Finding the share of Se replaced by Te that gives GaInSeS (P-6m2) a chosen volume per atom

This section looks for the share of Se replaced by Te that gives GaInSeS (P-6m2) a volume per atom of 25.826 Å³, allowing a tolerance of 0.100 Å³. The calculations were carried out with PET-OMat-S+D3(BJ) in UPET. For this part of the report, the only settings that could be modelled were 0, 16.7, 50, 83.3 and 100 %.

The first run, at 100 %, gives 28.024 Å³. The first run used the setting at one end of the available range, and the value it gave was too high. This meant that only the settings on one side of it were left to try, so the next run used 50 %, which gave 26.745 Å³.

A linear estimate based on the last two runs gives about 14 %. The nearest available setting is 16.7 %, and there the result is 25.780 Å³. This is within the tolerance, so the search ended here.